Finding the biaxial strain in the (0001) plane that gives ZnCdO2 (P3m1) a target volume per atom

We want the biaxial strain in the (0001) plane at which ZnCdO2 (P3m1) has a volume per atom of 13.634 Å³, give or take 0.010 Å³. The runs below use PBEsol in ABINIT. The choice is limited to -1.5, -1, -0.5 and 0 %, so any answer has to be one of those.

At 0 % the result is 13.786 Å³. At this point the result is too high. The physics helps here: stretching a crystal usually gives it more volume. So -1 % is the sensible next step, and it returns 13.641 Å³. The result is within the tolerance around the target, which ends the search after two runs.